The question is at which strain along [0001] under uniaxial stress the volume per atom of GaB12C2 (R-3m) equals 7.773 Å³, to within 0.010 Å³. It is answered by MACE-MPA-0 calculations carried out in MACE 0.3.16. Runs are available only at the following settings: -2.4, -1.2, 0, +1.2 and +2.4 %.

Starting at +1.2 %, the result is 7.877 Å³. Because stretching a crystal usually gives it more volume, and the value obtained so far is too high, the search moves to -1.2 %. This run gives 7.734 Å³. From a linear estimate the target lies at about -0.5 %. At 0 %, the nearest available setting, the value is 7.805 Å³. Since the target of 7.773 Å³ lies between the results for the adjacent settings -1.2 % and 0 %, and neither is within the tolerance, the search stops here. Best result: 0 %, with 7.805 Å³. The straight line joining both results crosses the target at roughly -0.5 %.